The task: find, among 9 crystals of three elements, a crystal whose elastic constant C44 equals 6.0 GPa to within 1.0 GPa. PET-OMAD-S calculations in UPET 0.3.1 handle one candidate at a time. For each candidate, the table gives the volume per atom known from earlier calculations.

| candidate | structure | volume per atom (Å³) |
|---|---|---|
| Rb3I2Br | P4/mmm | 38.72 |
| CuSn4As3 | P-6m2 | 22.77 |
| Cd5PbSe6 | P-3m1 | 23.27 |
| AlInSe3 | P6_3/mmc | 24.01 |
| AlIn4P5 | I-4m2 | 24.31 |
| ZnIn2Se4 | I-4 | 26.45 |
| SiSnS4 | I-4 | 24.81 |
| MgAgBi | half-Heusler | 24.33 |
| HfNbC2 | I4_1/amd | 11.56 |

We let earlier results guide the choice: for crystals of three elements, the elastic constant C44 is mostly lower where the volume per atom is larger.

A first calculation for HfNbC2 yields 117.1 GPa.

We need a larger volume per atom and take Rb3I2Br, with 38.72 Å³. It returns 5.4 GPa.

The result satisfies the target 6.0 GPa, so the search ends here. It takes two runs.